### Selection from crystals that contain germanium for a given density of states near the Fermi level

Which of 11 crystals that contain germanium has a density of states near the Fermi level of 0.23 states/eV per atom, within 0.01 states/eV per atom? Density of states near the Fermi level is calculated one candidate at a time with PBE+D3(BJ) in CP2K. Geometries come from an earlier relaxation with PBEsol.

The candidates, with mean atomic mass as already known:

<table>
<tr><th>candidate</th><th>structure</th><th>mean atomic mass (u)</th></tr>
<tr><td>Ge5Sn</td><td>Imm2</td><td>80.3</td></tr>
<tr><td>Si2Ge3C</td><td>Imm2</td><td>47.7</td></tr>
<tr><td>Si2GeC</td><td>P6_3mc</td><td>35.2</td></tr>
<tr><td>Ge3Sn</td><td>C2/m</td><td>84.1</td></tr>
<tr><td>Si4Ge2SnC3</td><td>P3m1</td><td>41.2</td></tr>
<tr><td>Si2GeC</td><td>P3m1</td><td>35.2</td></tr>
<tr><td>Si2GeSnC2</td><td>P3m1</td><td>45.3</td></tr>
<tr><td>Si2Ge2C</td><td>R3m</td><td>42.7</td></tr>
<tr><td>Si5GeC2</td><td>R3m</td><td>29.6</td></tr>
<tr><td>Ge2Sn</td><td>C2/m</td><td>88.0</td></tr>
<tr><td>Si2GeC</td><td>Pmn2_1</td><td>35.2</td></tr>
</table>

For crystals that contain germanium, earlier results link a higher mean atomic mass mostly to a lower density of states near the Fermi level, which guides the next choice. The first candidate, Si2GeC (Pmn2_1), gives 0.17 states/eV per atom. The value lies below the target, and a candidate with a lower mean atomic mass is taken: Si5GeC2 (29.6 u), which gives 0.23 states/eV per atom. This is the crystal sought, found after two runs.